**Finding the strain along [0001] under uniaxial stress at which HfB2 (P6/mmm) reaches a target maximum zone-centre phonon frequency without LO shift**

Here the strain along [0001] under uniaxial stress is varied until the maximum zone-centre phonon frequency without LO shift of HfB2 (P6/mmm) comes to 730.3 cm⁻¹, allowing 0.8 cm⁻¹ either way. Each run is a MACE-MPA-0 calculation in MACE 0.3.16. The set of settings is fixed at -1.6, -0.8, 0, +0.8 and +1.6 %, and runs outside that set are not possible.

I started at 0 %, which gives 720.0 cm⁻¹.

The result falls short of the target, but one point gives no direction. A run at +0.8 % gives 724.5 cm⁻¹.

Drawing a straight line through the last two points puts the target near +1.83 %. I used +1.6 %, the closest available setting, and got 730.3 cm⁻¹.

This result is close enough to 730.3 cm⁻¹, and the search ends after three runs.